# Which biaxial strain in the (0001) plane gives Ta3Nb2VN6 (P3) the wanted mean nearest-neighbour distance

The target is a mean nearest-neighbour distance of 2.1003 Å for Ta3Nb2VN6 (P3), with a tolerance of 0.0020 Å. The setting varied is biaxial strain in the (0001) plane. Each run is an r2SCAN calculation in VASP 6.6.1. The settings that can be computed are -1.2, 0, +1.2 and +2.4 %.

The first calculation is done at +1.2 %. It gives 2.0842 Å. The last result was too low. The choice of the next setting follows from the fact that stretching a crystal usually moves its atoms apart. That setting is +2.4 %. It yields 2.0993 Å. The result meets the target within the tolerance. No further runs are needed.